The question is this. At what pressure does the lattice parameter a of ZrTiN2O (Cm) reach 13.04 Å, within 0.02 Å? We answer it with PBEsol calculations in VASP 6.6.1. Runs are only possible at 0, 5, 10 and 20 GPa.

A first calculation at 0 GPa gives 13.12 Å. So far the value is too high. Since pressure usually shortens the lattice parameters, the search moves to 10 GPa. The result is 12.95 Å. From the last two runs, a linear estimate gives roughly 4.7 GPa. The closest setting we can use is 5 GPa. There the value is 13.03 Å. The result falls within the tolerance. No further runs are needed.

Here are all the runs from this section, listed in the order they were made.

```json
[
  {"pressure (GPa)": 0, "a (Å)": 13.12},
  {"pressure (GPa)": 10, "a (Å)": 12.95},
  {"pressure (GPa)": 5, "a (Å)": 13.03}
]
```